# Which shear strain between [100] and [001] gives Si9C (I-4) the required band gap

We search for the shear strain between [100] and [001] that brings the band gap of Si9C (I-4) to 0.687 eV within 0.020 eV, using LDA in CP2K. The structures are relaxed with r2SCAN first and then used as they are. We can run calculations only at 0, +1.5, +3 and +4.5 %.

At 0 %, the first run yields 0.741 eV. The search opens at the extreme end of the range, and the result there is too high. That leaves settings on one side only. We run +3 % next and obtain 0.539 eV.

From the last two runs, a linear estimate gives about +0.8 %. The closest setting is +1.5 %, and it gives 0.685 eV. That result meets the tolerance, and the search ends after three runs.